Which of 10 sheets that contain selenium has a minimum direct gap of 1.58 eV, to within 0.03 eV? The minimum direct gap is calculated with r2SCAN+D3(BJ) in the unnamed code, one candidate at a time. Each candidate has a known mean nearest-neighbour distance from earlier calculations. They are as follows.

```
candidate,form,mean nearest-neighbour distance (Å)
Ga3In3TeSe5,2 layers,2.522
ZrSeS,2 layers,2.605
Ga3InSe4,3 layers,2.473
BiSe2,2 layers,2.574
Sn4Se5S3,single layer,2.633
BiSbTeSe2,"parallel, Se over Bi",2.896
ScSbTeSe2,single layer,2.806
HfSe2,2 layers,2.670
Hg3AsSe3SI,single layer,2.505
AsSe2,2 layers,2.374
```

For sheets that contain selenium, earlier results link a larger mean nearest-neighbour distance with a smaller minimum direct gap in most cases. That trend steers the choice of candidate.

Hg3AsSe3SI is calculated first and gives 2.16 eV. Above the target, so the search moves to a larger mean nearest-neighbour distance. Sn4Se5S3, with 2.633 Å, gives 1.22 eV. Joining the last two points with a straight line gives a mean nearest-neighbour distance near 2.584 Å. BiSe2, with 2.574 Å, is nearest among the rest and gives 1.51 eV. A straight line through the last two results puts the target at a mean nearest-neighbour distance of about 2.560 Å. Of those left, Ga3In3TeSe5 comes nearest (2.522 Å) and gives 1.60 eV. Having found the crystal that meets the target, the search stops after four runs.